**AgInTe2 (chalcopyrite): isotropic strain required for a target shortest interatomic distance**

Calculations with LDA in the unnamed code serve to find the isotropic strain at which the shortest interatomic distance of AgInTe2 (chalcopyrite) equals 2.67 Å within 0.01 Å. No settings other than -3, -2.25, -1.5, -0.75 and 0 % were accessible to the calculations.

The search starts at 0 %, which gives 2.71 Å. The value so far is too high. Since stretching the lattice lengthens the bonds, the next setting is -1.5 %, which gives 2.67 Å. The search thus ends after two runs, the target of 2.67 Å being met within the tolerance.